Ti2AlGa (Cmmm): finding the strain along [010] under uniaxial stress that gives a chosen volume per atom

We want to find the strain along [010] under uniaxial stress at which Ti2AlGa (Cmmm) has a volume per atom of 16.057 Å³, allowing a tolerance of 0.006 Å³. The calculations use PBE in GPAW 26.7.0. We were able to run the calculations at -0.75, 0, +0.75 and +1.5 %, and at no other settings.

At 0 %, the starting point, the result is 16.017 Å³.

Because stretching a crystal usually gives it more volume, a result that is too low tells us which side of the range to try next. We therefore choose +1.5 % and obtain 16.104 Å³.

From a straight line through the latest two values, the target falls at roughly +0.69 %. Running the nearest setting, +0.75 %, gives 16.060 Å³.

This lies within the tolerance, which completes the search.

The runs are gathered below in the order they were performed.

| strain (%) | volume per atom (Å³) |
|---|---|
| 0 | 16.017 |
| 1.5 | 16.104 |
| 0.75 | 16.060 |